Crystals that contain chromium: a search by net spin moment per atom

Among 15 crystals that contain chromium, which one has a net spin moment per atom of 0.26 μB, within 0.06 μB? I find out with PBEsol calculations in Quantum ESPRESSO 7.5, one crystal at a time.

From earlier calculations I already know the mean nearest-neighbour distance of every candidate:

| candidate | mean nearest-neighbour distance (Å) |
|---|---|
| Cr3TlB4 (Pmmm) | 2.011 |
| CuCrO2 (C2/m) | 1.872 |
| Ta2Nb2CrN5 (P-6m2) | 2.169 |
| NaCrS2 (R-3m) | 2.507 |
| TiCrO4 (Cmmm) | 1.906 |
| Cr5Te5S3 (Cm) | 2.451 |
| Cr2FeO4 (spinel) | 1.956 |
| MnCr3Se4 (P2/m) | 2.573 |
| TiCrO3 (R3c) | 1.963 |
| MnCr4FeS8 (F-43m) | 2.320 |
| CrCuTe2 (P4/mmm) | 2.754 |
| LaCrGe3 (P6_3/mmc) | 2.594 |
| Cr2InCuSe6 (R3) | 2.486 |
| MnCrO4 (Cmmm) | 1.875 |
| TaCrC2 (P4/mmm) | 2.146 |

I choose the candidates using a trend from earlier results: among crystals that contain chromium, the net spin moment per atom is mostly larger where the mean nearest-neighbour distance is larger.

Starting with MnCr4FeS8, I find 1.46 μB. The result is above the target. I therefore choose CuCrO2, with a smaller mean nearest-neighbour distance of 1.872 Å, and get 0.00 μB. From a linear estimate through the last two results, I expect the target near a mean nearest-neighbour distance of 1.952 Å. The closest remaining candidate is Cr2FeO4, at 1.956 Å. It yields 0.28 μB. So this crystal is the one I wanted, and I stop here.